This section searches 9 bismuth-doped crystals for one whose substitution energy is 5.6 eV, within 0.2 eV. Each candidate is calculated in turn with SevenNet-l3i5 in SevenNet 0.13.0.

Earlier calculations give the following change in volume per atom for each of the candidates.

| candidate | crystal structure | defect | change in volume (%) |
|---|---|---|---|
| MgTe | wurtzite | Bi-doped, −0.5% biaxial strain in the (0001) plane, cell of 36 atoms | 0.478 |
| MgSiO3 | C2/c | Bi-doped, cell of 40 atoms | 5.907 |
| Nb2WCN2 | Amm2 | Bi-doped, cell of 30 atoms | 2.298 |
| SiC | P6_3mc | Bi-doped, cell of 32 atoms | 4.440 |
| SnPbTeS | R3m | Bi-doped, cell of 28 atoms | 0.056 |
| Ge3Sn3N8 | R-3m | Bi-doped, cell of 28 atoms | 2.100 |
| HfTi2NbN4 | P3m1 | Bi-doped, cell of 32 atoms | 4.328 |
| SiGe | P-6m2 | Bi-doped, +0.8% biaxial strain in the (0001) plane, cell of 36 atoms | 1.207 |
| Si3Sn | P-4m2 | Bi-doped, cell of 32 atoms | 0.997 |

Earlier results for bismuth-doped crystals show that those with a larger change in volume per atom mostly have a higher substitution energy. This guides the choice of the next candidate.

The first result is that of Bi-doped Si3Sn: 0.8 eV. With the value too low, a candidate with a larger change in volume per atom follows. Bi-doped SiC, whose change in volume per atom is 4.440 %, gives 5.6 eV. The search ends here, as this crystal is the one that was looked for.